**Finding a target band gap among crystals that contain magnesium**

We search among 14 crystals that contain magnesium for one with a band gap of 1.87 eV within 0.10 eV, computing one candidate after the other with PBEsol in VASP 6.6.1.

For each candidate, the table gives the mean nearest-neighbour distance known from earlier calculations.

```
candidate           mean nearest-neighbour distance (Å)
MgB2 (P6/mmm)                                     2.008
MgIn2O4 (spinel)                                  2.074
Mg3Cd5 (P3m1)                                     3.033
SrMgHfTiO6 (Pmm2)                                 1.994
Li2MgPb (P6_3/mmc)                                2.833
Mg2SiPbP4 (I-4)                                   2.367
Mg4SnSe3S2 (R-3m)                                 2.698
MgCu2SiSe4 (I-42m)                                2.363
BaMgIn3 (I-4m2)                                   3.039
Mg3ZnO4 (P-43m)                                   1.974
MgHg2AsP (P3m1)                                   2.700
Mg6Se5S (P-62m)                                   2.670
LiMg (WC type)                                    3.093
Mg3Zn3Te5Se (P31m)                                2.612
```

For crystals that contain magnesium, earlier results link a larger mean nearest-neighbour distance mostly to a smaller band gap. We pick candidates with this in mind.

1. The first candidate is Mg3ZnO4, and its band gap comes out as 2.65 eV.
2. The result exceeds the target. Next comes MgCu2SiSe4, whose mean nearest-neighbour distance is larger at 2.363 Å, and it yields 0.78 eV.
3. A linear estimate from the last two results suggests a mean nearest-neighbour distance of roughly 2.136 Å. The closest remaining candidate is MgIn2O4 (2.074 Å), which yields 1.90 eV.

The result satisfies the target 1.87 eV, so the search ends here. It takes three runs.